**Searching over the pressure for a wanted density of AlGa2InO6 (R3)**

At which pressure does the density of AlGa2InO6 (R3) reach 6.248 g/cm³? We allow a tolerance of 0.009 g/cm³ and find the answer with PET-MAD-S 1.6 calculations in UPET. The settings available to us are limited to 0, 2, 4 and 6 GPa, so the search has to stay within these values.

To start, we run the calculation at 4 GPa. It gives 6.372 g/cm³. Let us use what we know from physics. The current value is too high, and pressure raises the density. That points us toward 2 GPa, and the calculation gives 6.314 g/cm³.

The last two runs define a straight line, and that line reaches the target near -0.3 GPa. The closest setting on offer is 0 GPa. It gives 6.254 g/cm³. This is within the tolerance, so we stop. In total the search needed three runs.